Search over pressure for the wanted density of SiSn2C (R3m)

We want the pressure at which the density of SiSn2C (R3m) comes to 5.83 g/cm³, give or take 0.02 g/cm³, and we are finding it with rev-vdW-DF2 in Quantum ESPRESSO. The available settings are 0, 2, 4 and 6 GPa, and nothing in between can be run.

At 0 GPa, the starting point, the result is 5.65 g/cm³. Our current value is too low, and pressure raises the density. That tells us which side to search, so the next setting was 2 GPa, giving 5.84 g/cm³. That result falls inside the tolerance, which completes the search. Between the runs, the value would hit exactly 5.83 g/cm³ at roughly 1.89 GPa, going by interpolation.